**A target band gap among crystals of four elements**

Among 8 crystals of four elements, which one reaches a band gap of 4.1 eV within 0.2 eV? The band gap is calculated for a single candidate at a time, using r2SCAN+D3(BJ)-ATM in the unnamed code. Before these calculations, the structures were relaxed with a different method, r2SCAN. For every candidate we already know the mean atomic mass, given in the following table.

```
candidate   structure  mean atomic mass (u)
Ga2In2AsN3        R3m                 60.75
K2TaNbO6           Cm                 44.80
ScZnGaO4          R3m                 34.87
YScNb2O8          I-4                 37.31
Lu2ScAlO6        C2/m                 51.79
MgAlGaO4           Cm                 26.43
Ba2TiRuO6      P4/mmm                 51.96
Zr2SiGeO8       I-4m2                 34.26
```

Among crystals of four elements, a higher mean atomic mass has mostly gone together with a smaller band gap in earlier results. This helps us decide which candidate to try.

For the first candidate, Ga2In2AsN3, the calculation gives 0.0 eV. The result is below the target, so we pick a crystal with a lower mean atomic mass. YScNb2O8, at 37.31 u, gives 4.0 eV. This crystal meets the target of 4.1 eV within the tolerance, which ends the search after two runs.